The task was to find the strain along the line at right angles to a shortest lattice vector under uniaxial stress at which the band gap of In6TeSe4S (single layer) reached 1.86 eV, within 0.01 eV. This was determined with r2SCAN calculations in VASP 6.6.1. Only the settings 0, +0.8, +1.6 and +3.2 % were available for runs.

The first run, at 0 %, gave 1.90 eV.

Since the first run was already at the limit of the range and gave too high a value, the remaining settings all lay in one direction. +1.6 % was selected next. Result: 1.80 eV.

A linear estimate from the last two results put the target at about +0.64 %. The run was made at +0.8 %, the closest setting, and gave 1.86 eV.

This was within the tolerance, and the search ended after three runs.